### Films that contain cadmium with a target ionisation energy: a computational search

Among 10 films that contain cadmium, we seek one with an ionisation energy of 4.409 eV within 0.070 eV. The ionisation energy is calculated for one candidate at a time with PBEsol in GPAW.

The following table gives the mean nearest-neighbour distance of the candidates, taken from previous calculations.

| candidate | crystal structure | film | mean nearest-neighbour distance (Å) |
|---|---|---|---|
| CaCd2As2(11-20) | P-3m1 | 6.6 Å | 2.7180 |
| Rb2CdCl4(100) | I4/mmm | 10.4 Å | 2.7475 |
| ZnCdSeS(11-20) | P3m1 | 6.0 Å | 2.3709 |
| Cd5Te4Se(010) | R3m | 9.1 Å | 2.7088 |
| CdS(10-10) | wurtzite | 14.3 Å | 2.4777 |
| ZnCdSnO4(010) | – | 10 Å, Zn at the surface | 2.0361 |
| CdZnS2(11-20) | R3m | 3.9 Å | 2.2953 |
| Cd2SeS(100) | Pmn2_1 | 4.2 Å | 2.4762 |
| ZnCdTe2(110) | I-42d | 4.4 Å | 2.6055 |
| CdSnTe2(11-20) | R-3m | 8.7 Å | 2.8480 |

The choice of the next candidate is informed by earlier results for films that contain cadmium, in which the ionisation energy tends to be lower where the mean nearest-neighbour distance is larger. For the first candidate, Cd5Te4Se(010), the calculation yields 5.348 eV. The value lies above the target. The next candidate, CdSnTe2(11-20), has a larger mean nearest-neighbour distance of 2.8480 Å and gives 4.430 eV. Its result meets the target of 4.409 eV, so this is the crystal that was looked for.